At what biaxial strain in the (100) plane does In4Te3S3 (C2/m) get a density of 5.55 g/cm³, within 0.01 g/cm³? Calculations with r2SCAN+rVV10 in the unnamed plane-wave code answer that. The available runs are at -2, -1, 0, +1 and +2 %, and computing at any other setting was not possible.

I began at 0 % and got 5.60 g/cm³. The value so far is too high. Since stretching a crystal usually lowers its density, the next setting to try is +1 %, which gave 5.55 g/cm³. Close enough: the result is within tolerance, and two runs were needed in total.